### Finding the right pressure for a target lattice parameter a in ZnCO3 (R-3c)

Using PBE in CP2K 2026.2, I looked for the pressure at which the lattice parameter a of ZnCO3 (R-3c) equals 4.600 Å to within 0.006 Å. Only the following settings could be computed: 0, 5, 10, 15 and 20 GPa.

My first run, at 10 GPa, gives 4.648 Å.

So far the value was too high. It is well established that pressure usually shortens the lattice parameters, so the next setting to try was 20 GPa, and it gave 4.598 Å.

This is within the tolerance, so the search is over.

By interpolation between the runs, 4.600 Å itself lies at about 19.60 GPa.